This section seeks the pressure at which TiNbIr2O8 (Cmmm) attains a lattice parameter a of 6.352 Å, to within 0.006 Å, using PET-OMAD-S as implemented in UPET. Calculations are available only at 0, 4, 8 and 12 GPa, so the answer can be given only in terms of these settings.

Starting at 4 GPa, the first run returns 6.422 Å.

The present value is too high. Given that pressure usually shortens the lattice parameters, the appropriate step is towards 12 GPa, and the run at that setting returned 6.349 Å. This lies within the tolerance of the target, and the search therefore ends here.